## Finding the biaxial strain in the (0001) plane that sets the volume per atom of Zr4HfCN4 (R3m)

We look for the biaxial strain in the (0001) plane at which Zr4HfCN4 (R3m) has a volume per atom of 11.872 Å³. A deviation of up to 0.050 Å³ is accepted. Each run is a PBE calculation with Quantum ESPRESSO. The list of possible settings is fixed: -3, -1.5, 0, +1.5 and +3 %. Runs at other settings are not possible.

We start at 0 %. The result is 12.245 Å³. The last result is too high. The relevant physics is that stretching a crystal usually gives it more volume. -3 % lies on the side this suggests. Its result is 11.791 Å³. The runs at -3 % and 0 % lie on either side of the target. A run at -1.5 %, between them, gives 12.020 Å³. The target of 11.872 Å³ lies between the results for -3 % and -1.5 %. These two settings are neighbours. Neither result falls within the tolerance. The nearest is -3 %, at 11.791 Å³. A linear estimate puts the matching setting at about -2.5 %.